We look for the pressure that gives Zn5CdS6 (P3m1) a lattice parameter a of 3.847 Å, to within 0.001 Å. Each run is an r2SCAN calculation in GPAW 26.7.0. Each run must use one of the listed settings. These are 0, 0.5, 1 and 1.5 GPa.

At 0.5 GPa, the first run gives 3.838 Å.

Here the result is too low. It is known that pressure usually shortens the lattice parameters. Following this, we try 0 GPa. It yields 3.847 Å.

This is within the tolerance. The search ends.